The question: at which share of Ga replaced by Al does the band gap of GaCdAsS (R3m) reach 1.670 eV, within 0.040 eV? We answer it with r2SCAN+rVV10 calculations in the unnamed plane-wave code. The crystal structures were relaxed beforehand with HSE06. The setting is limited to a fixed set. It can take 0, 25, 50, 75 and 100 %, and nothing in between.

At 75 %, the first run gives 1.494 eV. That is below the target. A single run cannot tell the direction, so we also try 25 %. It gives 1.129 eV. A straight line through the last two runs reaches the target at about 99 %. The nearest available setting is 100 %. It gives 1.679 eV. This is within the tolerance. The search ends after three runs.